Maximum zone-centre phonon frequency without LO shift across crystals of four elements: locating a wanted value

Among 11 crystals of four elements, we want one with a maximum zone-centre phonon frequency without LO shift of 738.14 cm⁻¹, give or take 20.00 cm⁻¹. The calculations use PBEsol in the unnamed code and treat one candidate per run.

Earlier calculations give the mean nearest-neighbour distance of each candidate, listed in the table below.

```
candidate   structure  mean nearest-neighbour distance (Å)
Ba3Zr2PbO9      P-3m1                               2.2609
Al4Co2CuRu     I4/mmm                               2.4527
TiNbCN         I4_1md                               2.1275
HfTiPb2O6       Fm-3m                               2.1410
Ti3NbSi3Ge         Pm                               2.5771
YSc2In2N5         R3m                               2.2869
Mg2HfNbO6      P4/mmm                               2.1390
CuGeAsTe          R3m                               2.4246
TiMnCo4Si2     P4/nmm                               2.4249
Sr2ZrNbO6      P4/mmm                               2.1921
TiIr2WO8         Immm                               1.9533
```

For crystals of four elements, earlier results suggest that the maximum zone-centre phonon frequency without LO shift is mostly lower when the mean nearest-neighbour distance is larger. The choice of candidates follows this trend.

1. Our first calculation, for YSc2In2N5, gives a maximum zone-centre phonon frequency without LO shift of 600.33 cm⁻¹.
2. The target lies above this result, so the search continues with HfTiPb2O6, which has a smaller mean nearest-neighbour distance of 2.1410 Å. It yields 826.17 cm⁻¹.
3. Fitting a straight line to the last two results places the target at a mean nearest-neighbour distance of about 2.1979 Å. Sr2ZrNbO6, at 2.1921 Å, is the closest of those left, and its result is 721.58 cm⁻¹.

This is the crystal the search was looking for.